The target is a density of 4.469 g/cm³ for MgGeSb2 (Pna2_1), within 0.006 g/cm³. The setting to vary is the biaxial strain in the (001) plane. Each run uses PBEsol in VASP. The choice of setting is limited to -1, -0.5, 0, +0.5 and +1 %.

First run: 0 %. Result: 4.527 g/cm³. So far the value is too high. Since stretching a crystal usually lowers its density, we move to +0.5 %. The result is 4.498 g/cm³.

Draw a straight line through the last two results. It meets the target near +1.00 %. So the next run is at +1 %, which gives 4.469 g/cm³. This is within the tolerance. The search ends.